**Screening crystals of space group I4mm for a target maximum zone-centre phonon frequency without LO shift**

Among 10 crystals of space group I4mm, I looked for one with a maximum zone-centre phonon frequency without LO shift of 368.2 cm⁻¹ within 20.0 cm⁻¹, calculating the maximum zone-centre phonon frequency without LO shift with MACE-MPA-0 in MACE 0.3.16 for one candidate at a time.

Table 1 lists the mean nearest-neighbour distance of each candidate, taken from earlier calculations.

```
candidate,mean nearest-neighbour distance (Å)
SrHf2PbO6,2.18
ZrTi3TaN5,2.10
ScGaInAs3,2.67
CoPtRuSi6,2.38
CoNiCu,2.47
Hf2TiC2N,2.21
WGeO5,1.83
In2Ni3Au,2.56
VCoCu,2.44
CoNiPd,2.52
```

I chose candidates using a trend seen in earlier results for crystals of space group I4mm: those with a larger mean nearest-neighbour distance mostly have a lower maximum zone-centre phonon frequency without LO shift. I started the search with VCoCu, whose maximum zone-centre phonon frequency without LO shift came out as 251.9 cm⁻¹. Since the result is below the target, the next candidate was CoPtRuSi6, with a smaller mean nearest-neighbour distance of 2.38 Å. This gave 340.7 cm⁻¹. This is too low, so I turned to a crystal with a smaller mean nearest-neighbour distance: Hf2TiC2N, whose mean nearest-neighbour distance is 2.21 Å. It gave 648.4 cm⁻¹. The search did not yield a crystal with the target value of 368.2 cm⁻¹. From the trend in my results and the rule I followed, the mean nearest-neighbour distance of such a crystal should lie between 2.21 Å and 2.38 Å, but no candidate that I have not yet computed falls there. The closest was CoPtRuSi6, with 340.7 cm⁻¹.